## Steering the volume per atom of BaTiO3 (Amm2) with the biaxial strain in the (010) plane

Which biaxial strain in the (010) plane puts the volume per atom of BaTiO3 (Amm2) at 13.186 Å³, allowing 0.040 Å³ either way? Runs with MACE-MPA-0 in MACE provide the answer. The calculations could be run only at -4.5, -3, -1.5 and 0 %.

A first run at -3 % returns 12.888 Å³. So far the value is too low. Physics tells us that stretching a crystal usually gives it more volume. That points the search toward 0 %. The run there gives 13.487 Å³. A straight line through the last two runs reaches the target at about -1.5 %. The nearest available setting is -1.5 %, which gives 13.181 Å³. The value falls within the tolerance. With three runs, the search is complete.